The question is which of 12 crystals that contain selenium has a band gap of 1.159 eV, to within 0.100 eV. We answer it with RPBE calculations in PySCF 2.15.1, one candidate at a time. Before these calculations, the crystal structures are relaxed with PBEsol. The table below lists the mean atomic mass of each candidate, which is known beforehand.

```
candidate     structure  mean atomic mass (u)
HfSn3Se8          Pm-3m                 97.20
Sb4SeS3I4            Pm                 97.48
BiSbSe3            Pnma                113.53
Hg3SeS2           P-3m1                124.14
Cd3SeS2           P-3m1                 80.05
CaSe          rock salt                 59.52
CsK3Se6              Cm                 72.40
K2Se       antifluorite                 52.39
CdSe        zinc blende                 95.69
Sb4Se3SI4            Pm                105.30
Y2SeO2            P-3m1                 57.76
Lu2SeO2           P-3m1                 92.18
```

Earlier results for crystals that contain selenium show that those with a higher mean atomic mass mostly have a smaller band gap, and this trend guides the choice among the candidates. A first calculation for Sb4SeS3I4 gives 1.282 eV. To bring the value down, we select BiSbSe3, whose mean atomic mass of 113.53 u is higher, and obtain 0.844 eV. The straight line through the last two results meets the target at a mean atomic mass of about 101.99 u, so Sb4Se3SI4, with 105.30 u, comes next. It gives 1.171 eV. This crystal meets the requirement, and no further candidates need checking.